For Pd3Sn (Cu3Au type), the mean nearest-neighbour distance depends on the biaxial strain in the (001) plane. The search seeks a mean nearest-neighbour distance of 2.7233 Å, within 0.0040 Å. The calculations use the unnamed code with PBEsol. Calculations are available only at -3, -2, -1 and 0 %.

The first run is made at 0 %. The result is 2.8103 Å. So far the value was too high. The search moved to -1 % because stretching a crystal usually moves its atoms apart. This run gave 2.7822 Å.

A linear estimate from the last two runs puts the target near -3.1 %. The closest setting is -3 %, which gives 2.7260 Å. This is within the tolerance, and the search ended.